This section determines the biaxial strain in the (010) plane for which In3Cu2Au2Sn (Pmm2) has a volume per atom of 20.485 Å³, with a tolerance of 0.020 Å³. The calculations were done with SIESTA at the PBE level. Settings other than -2, -1, 0, +1 and +2 % cannot be run.

Run 1 at 0 % gives 20.538 Å³. The last value is too high. Because stretching a crystal usually gives it more volume, the search moves to −2 %. The result there is 20.285 Å³.

Since the results at −2 % and 0 % bracket the target, −1 % is tried next and yields 20.439 Å³. The search ends without a match. Between the adjacent settings −1 % and 0 % the result crosses the target of 20.485 Å³, yet both results lie outside the tolerance. Best result: 20.439 Å³, at −1 %. Estimated setting for 20.485 Å³ by linear interpolation: about −0.5 %.